Which of 15 films that contain phosphorus had an electron affinity of 3.98 eV, to within 0.04 eV, was determined by calculating one candidate at a time with LDA in CP2K. Before these calculations, all structures had been relaxed using PBEsol. Earlier calculations had already given the band gap of every candidate. These values were as follows.

```
candidate           crystal structure   film  band gap (eV)
GaIn2As2P(11-20)                 P3m1  6.2 Å            0.4
Al4AsP3(11-20)                    R3m  7.8 Å            1.2
GaInP2(100)                    Pmn2_1  8.0 Å            1.6
Al2GaIn3As3P3(010)                 Cm  6.1 Å            0.4
AlGa3As2P2(11-20)                 R3m  5.9 Å            0.2
Ga2In2BiP3(010)                    Cm  6.1 Å            0.2
Ga3In2As3P2(010)                 Imm2  8.1 Å            0.8
Ga5As4P(11-20)                    R3m  7.9 Å            0.9
Al4GaP5(100)                     Imm2  7.7 Å            1.3
Al2B3P5(010)                       Cm  3.4 Å            1.5
InBP2(11-20)                      R3m  7.3 Å            0.6
Ga3Bi2P(100)                     Imm2  8.5 Å            0.6
B2PN(11-20)                      P3m1  8.6 Å            0.8
AlGaInSb2P(110)                C222_1  5.7 Å            0.7
AlGa4P2N3(11-20)                  R3m  3.4 Å            2.3
```

In earlier results for films that contain phosphorus, those with a larger band gap had mostly shown a smaller electron affinity. The candidates were selected on this basis. The first candidate was InBP2(11-20), with an electron affinity of 4.66 eV. A result that high called for a larger band gap. The next candidate, Al2B3P5(010), with a band gap of 1.5 eV, gave 4.36 eV. The result exceeded the target, and AlGa4P2N3(11-20), whose band gap was 2.3 eV, was chosen for its larger band gap. It gave 3.63 eV. The result fell short of the target, and GaInP2(100), whose band gap was 1.6 eV, was chosen for its smaller band gap. It gave 3.98 eV. This crystal met the tolerance, and the search stopped after four runs.